We ask at which biaxial strain in the (010) plane the volume per atom of AuHgPb8 (C222) reaches 30.95 Å³, within 0.04 Å³. MACE-MPA-0 calculations in MACE answer this. Calculations are available only at -3, -1.5, 0, +1.5 and +3 %.

Run one uses 0 % and gives 31.15 Å³.

So far the value is too high. The next setting is −1.5 %, chosen because stretching a crystal usually gives it more volume. It gives 30.96 Å³.

The target is reached within the tolerance. In total, two runs were made.